Find, with PBE0@PBE in GPAW, the number of layers that gives HfS2 (CdI2 type) an electron affinity of 4.437 eV within 0.006 eV. Before these calculations, the structures were relaxed using PBE+D3(BJ). The calculations can be run at 1, 2, 3 and 5 layers and at no other setting.

At 5 layers: 4.560 eV. Since the first run, at an end setting, already gave a value that is too high, only one side is left. Next: 3 layers, giving 4.535 eV. Right direction, not far enough, so 2 layers is next: 4.500 eV. Not far enough yet. Further on, at 1 layer, the result is 4.433 eV. The target of 4.437 eV is met within the tolerance, and the search stops here.